**The share of Ti replaced by Cr at which TiN (rock salt) reaches a chosen density of states near the Fermi level**

The task is to find the share of Ti replaced by Cr at which the density of states near the Fermi level of TiN (rock salt) reaches 0.22 states/eV per atom, within 0.01 states/eV per atom. We answer it with HSE06 calculations in the unnamed code. Calculations are available only at 0, 25, 50 and 75 %, so the answer has to be chosen from among these settings.

We begin at 75 % and obtain 0.14 states/eV per atom.

We started at one end of the available settings, and the value there is too low. Only the settings on the opposite side can help, so the next run uses 50 % and yields 0.22 states/eV per atom.

The result agrees with 0.22 states/eV per atom to within the tolerance, and no further runs are needed.